Using PBEsol in VASP 6.6.1, we seek the biaxial strain in the (0001) plane for which the mean nearest-neighbour distance of In2NiSnO6 (P-6m2) comes to 2.008 Å, allowing a tolerance of 0.001 Å. Runs were possible at 0, +1.2, +2.4 and +3.6 % and at no other settings, which limits the question to these points.

We begin at 0 %, which yields 2.001 Å.

The value so far was too low. Because stretching a crystal usually moves its atoms apart, the next run used +2.4 %, which gave 2.008 Å. The result falls within the tolerance, which ends the search after two runs.